The aim is the biaxial strain in the (0001) plane that brings the density of Zn12WMo (R-3m) to 7.93 g/cm³ within 0.03 g/cm³. The calculations use MACE-MPA-0 in MACE. Calculations are available only at -4.5, -3, -1.5 and 0 %.

Starting at 0 %, we obtain 7.77 g/cm³.

It is known that stretching a crystal usually lowers its density. As the result was too low, the search moved to -1.5 % and obtained 7.93 g/cm³.

This result lies within the tolerance, which ends the search after two runs.